### Search over the biaxial strain in the (0001) plane for a target strain normal to the plane of NbP (WC type)

The aim was to find the biaxial strain in the (0001) plane at which the strain normal to the plane of NbP (WC type) reached -1.1 % within 0.1 %. This was determined from PBE calculations in VASP. The grid of settings comprised -1.5, -0.75, +0.75 and +1.5 % only.

At -1.5 %, the initial calculation yielded 1.1 %.

The run so far had given a value that was too high. The next setting, -0.75 %, was taken on the side indicated because a crystal that is stretched in a plane usually gets thinner across it. It yielded 0.6 %.

According to a linear estimate based on the last two runs, the target lay at about +1.80 %. The next run was therefore made at +1.5 %, giving -1.1 %.

The result met the target of -1.1 % within the tolerance, so no further runs were made.